Search among crystals that contain fluorine for a target minimum direct gap

Target: a minimum direct gap of 5.0 eV, within 0.2 eV. Candidates: 14 crystals that contain fluorine. Each is calculated in turn with PBE in CP2K. The mean atomic mass is known for all candidates and is given here.

```
candidate  structure  mean atomic mass (u)
K2NaAlF6       Fm-3m                  24.2
RbAsF6           R-3                  34.3
Tl3IrF6        Fm-3m                  91.9
CsInPb2F6         R3                  77.6
NaScF4          R-3m                  24.0
CaSnF6           R-3                  34.1
MgZnF4      I4_1/amd                  27.6
K2MgSnF6        C2/m                  33.5
BaHfO2F2         R3m                  64.3
NaLi2F3         Immm                  15.6
InOF            Fddd                  49.9
LuTaN2F2       P-4m2                  70.3
CsPbF3        I4/mcm                  79.4
Ca2MgF6        P-3m1                  24.3
```

For crystals that contain fluorine, earlier results indicate that the minimum direct gap is mostly smaller where the mean atomic mass is higher. The search uses this to decide which candidate to try.

First candidate: MgZnF4, with 4.2 eV. The result is below the target. NaLi2F3 has a lower mean atomic mass (15.6 u) and is tried next. It gives 7.2 eV. Linear estimate: a mean atomic mass of about 24.4 u. Nearest remaining candidate: Ca2MgF6, with 24.3 u. Result: 6.7 eV. No match found. Going by the results so far and the search rule, the wanted crystal should have a mean atomic mass from 24.3 u to 27.6 u. No untried candidate has a mean atomic mass in this range. The closest result was 4.2 eV, for MgZnF4.